### Finding a crystal with a target band gap among crystals that contain mercury

Suppose we need a band gap of 0.57 eV, within 0.05 eV, and have 8 crystals that contain mercury to choose from. Using PBEsol in the unnamed code, we calculate the band gap of one candidate after another. The mean atomic mass of every candidate is already known:

```
candidate,mean atomic mass (u)
HgO (P3_221),108
HgTe (I-4m2),164
HgF2 (fluorite),80
CdHg7Te8 (F-43m),159
HgTe (P3_221),164
HgSe (P3_221),140
HgSb (zinc blende),161
HgS (P3_221),116
```

Earlier results for crystals that contain mercury show that those with a higher mean atomic mass mostly have a smaller band gap. We use this to guide the choice.

The first candidate is HgTe (I-4m2), with a band gap of 0.00 eV. Since the value is too low, the next candidate has a lower mean atomic mass: HgSe with 140 u, giving 0.60 eV. This is the crystal we were looking for.